The aim is to find the strain along [100] under uniaxial stress that brings the minimum direct gap of PbSe (Cmcm) to 0.669 eV within 0.007 eV, using LDA calculations performed in SIESTA. The available runs are restricted to the settings -1.2, 0, +1.2 and +2.4 %.

At 0 %, the first run yields 0.617 eV. The result lies below the target. To establish the direction, a second calculation is carried out at +2.4 %, which yields 0.689 eV. Drawing a straight line through the two most recent results gives about +1.7 % for the target. The run at +1.2 %, the nearest available setting, gives 0.654 eV. Neither +1.2 % nor +2.4 %, which are neighbours among the available settings, gives a result within the tolerance, although the target of 0.669 eV lies between them. The nearest is +1.2 % with 0.654 eV. Interpolating linearly, the target would be reached at about +1.7 %.